Among 15 crystals of space group R32, I looked for one with a formation energy of −2.275 eV/atom, within 0.100 eV/atom, calculating the formation energy with SevenNet-0 in SevenNet 0.13.0 for one candidate at a time. For each candidate, the volume per atom has been calculated previously and is given in the following table.

| candidate | volume per atom (Å³) |
|---|---|
| LuYO3 | 14.29 |
| SrAl2PbO6 | 11.05 |
| ScGaO3 | 11.00 |
| CaZrAl2O6 | 10.11 |
| TiAl2PbO6 | 10.59 |
| Li2NbBiO6 | 11.85 |
| Sr3LaSi8 | 23.24 |
| Sr2Au3Sb3O8 | 16.09 |
| LaLuAl2O6 | 10.65 |
| Ba2Au3Sb3O8 | 17.02 |
| Zr3Mn3Bi2 | 19.68 |
| SrSc2SnO6 | 13.42 |
| ZnSiO3 | 9.16 |
| AlGaO3 | 9.41 |
| YAl2GaO6 | 10.64 |

To choose the next candidate, I relied on earlier results for crystals of space group R32: those with a larger volume per atom mostly show a higher formation energy.

1. The first calculation, for Zr3Mn3Bi2, gave 0.071 eV/atom.
2. Since this exceeds the target, I turned to a crystal with a smaller volume per atom, namely YAl2GaO6 (10.64 Å³), and obtained −2.724 eV/atom.
3. The last two results, taken on a straight line, point to a volume per atom of about 12.09 Å³. With 11.85 Å³, Li2NbBiO6 comes nearest of the remaining candidates, and its result was −1.841 eV/atom.
4. A straight line through the last two results puts the target at a volume per atom of about 11.26 Å³. Of the candidates left, SrAl2PbO6 comes nearest, at 11.05 Å³, and it gave −2.313 eV/atom.

This is the crystal sought. The search took four runs in total.